To see where the uniaxial stress of TiSnPb2O6 (R3m) comes to -2.009 GPa within 0.300 GPa, I varied the strain along [0001] under uniaxial stress and calculated each case with PBE in GPAW 26.7.0. The settings available to me are -1.6, -0.8, +0.8 and +1.6 %, and nothing in between.

I began with +0.8 %, which gave 1.348 GPa. The last result was too high, and since more stretching needs more tensile stress, -1.6 % was the sensible next setting. That run gave -2.830 GPa. The last two runs, joined by a straight line, point to about -1.13 %. I went with -0.8 %, the closest I could do, which gave -1.396 GPa. I ended without a setting that works. -1.6 % and -0.8 % are adjacent settings whose results bracket -2.009 GPa, yet both miss the tolerance. -0.8 % comes closest at -1.396 GPa, and interpolating linearly puts the target near -1.14 %.